This section describes a search among 12 crystals that contain cadmium for a volume per atom of 24.29 Å³, with a tolerance of 0.60 Å³. Calculations are performed with PBE in VASP 6.6.1, one candidate at a time.

For all candidates, the mean atomic mass is available in advance, as listed below.

```
candidate  structure  mean atomic mass (u)
Cd3Te2Se       I-4m2                111.90
CdCoCl4        P-6m2                 52.19
MgCd3Se4      P6/mmm                 84.68
Cd2S             P-1                 85.63
Mg4CdS3        Pm-3m                 38.23
BeCd4Te       P6/mmm                 97.71
Be3Cd2S         R-3m                 47.32
MgCd3Se4        R-3m                 84.68
ZnCd2SeS2     I4/mmm                 72.22
Mg3Cd2Te5        R3m                 93.57
CdI         wurtzite                119.66
Cd2S           Pn-3m                 85.63
```

For crystals that contain cadmium, it is known from earlier results that a higher mean atomic mass is mostly accompanied by a larger volume per atom. This trend is used to select the next candidate.

For Be3Cd2S, the first candidate, the calculated volume per atom is 14.55 Å³.

The last result falls short of the target. A candidate with a higher mean atomic mass is therefore calculated: ZnCd2SeS2 (72.22 u), which yields 28.30 Å³.

The last result exceeds the target. A candidate with a lower mean atomic mass is therefore calculated: CdCoCl4 (52.19 u), which yields 24.03 Å³.

The search ends here, since this crystal reaches the target of 24.29 Å³ within the tolerance after three runs.